We look for a crystal with a density of 3.932 g/cm³, within 0.300 g/cm³, among 11 crystals of space group P-6m2. Each candidate is calculated separately with PET-MAD-S 1.6, using UPET 0.3.1.

The mean atomic mass of each candidate is known beforehand and appears in the table below.

| candidate | mean atomic mass (u) |
|---|---|
| Zr2TaNbN4 | 64.0 |
| Rb6CuAuO2 | 80.5 |
| Zn2In3Ag3 | 99.9 |
| Al6CuIr | 52.2 |
| Li6SeC | 16.6 |
| BaPtPb | 179.9 |
| Na4SrCS | 32.0 |
| BaAlPb | 123.8 |
| ZrHfCN | 73.9 |
| Li2VAgO4 | 29.6 |
| Zr4CdGeC2 | 71.7 |

In earlier results for crystals of space group P-6m2, candidates with a higher mean atomic mass have mostly had a higher density. This is used here to narrow the choice.

Starting with ZrHfCN, we obtain 9.960 g/cm³. The value is above the target. The next candidate therefore has a lower mean atomic mass: Li6SeC, at 16.6 u, gives 2.068 g/cm³. Joining the last two results with a straight line points to a mean atomic mass of about 30.1 u. Among those still untried, Li2VAgO4 (29.6 u) is nearest, and its result is 4.024 g/cm³. This is the crystal the search was looking for, so no further candidates need to be checked.